**On the pressure required for a given density of Cu3Pd (P4/mmm)**

For Cu3Pd (P4/mmm), the pressure is sought at which the density equals 9.842 g/cm³ within a tolerance of 0.010 g/cm³. The calculations are done with PET-OMat-S in UPET. A run may be performed at each of the settings 0, 1.5, 3 and 4.5 GPa, but at no other setting.

The initial calculation at 4.5 GPa yields 9.935 g/cm³. The result so far is too high, and since pressure raises the density, the setting 1.5 GPa is the appropriate next step. It gives 9.754 g/cm³. The straight line through the two most recent results meets the target at roughly 3.0 GPa. At 3 GPa, the nearest setting available, the result is 9.843 g/cm³. This lies within the tolerance of the target value, and no further runs are needed.